Finding a crystal with a chosen minimum direct gap among films with (100) faces

We look for a crystal among 13 films with (100) faces whose minimum direct gap is 6.74 eV, to within 0.10 eV. Each candidate is calculated in turn with r2SCAN, using the unnamed plane-wave code. The table below gives the mean nearest-neighbour distance of the candidates, as obtained in earlier calculations.

| candidate | crystal structure | film | mean nearest-neighbour distance (Å) |
|---|---|---|---|
| Mg2SnO4(100) | Pbam | 13.0 Å | 1.9945 |
| ScHfTaO6(100) | P4_2nm | 9.6 Å | 1.9517 |
| GaInAg2Se4(100) | I-4 | 12.0 Å | 2.4576 |
| BaLi2GeS4(100) | I-42m | 16.7 Å | 2.3998 |
| BaCdPF(100) | P4/nmm | 13.1 Å | 2.6000 |
| Y2ScInN4(100) | I-4m2 | 9.6 Å | 2.2651 |
| Al2GaInN4(100) | I-4 | 4.5 Å | 1.8055 |
| CdSO4(100) | Pmn2_1 | 9.8 Å | 1.6030 |
| Zn5TeSe2S2(100) | Imm2 | 6.0 Å | 2.3697 |
| ZnCd2Se2S(100) | I-4m2 | 4.2 Å | 2.4239 |
| Y2O3(100) | – | 11 Å, O at the surface | 2.2196 |
| SrZrTiPbO6(100) | I-4 | 11.4 Å | 2.0503 |
| SiO2(100) | P4_32_12 | 5.0 Å | 1.6205 |

Earlier results for films with (100) faces show that those with a larger mean nearest-neighbour distance mostly have a smaller minimum direct gap. This guides the choice of the next candidate.

1. Starting with Zn5TeSe2S2(100), we obtain a minimum direct gap of 1.93 eV.
2. To bring the value up, we go to a smaller mean nearest-neighbour distance. The candidate SiO2(100), at 1.6205 Å, gives 6.70 eV.

After two runs, SiO2(100) gives 6.70 eV and satisfies the target of 6.74 eV.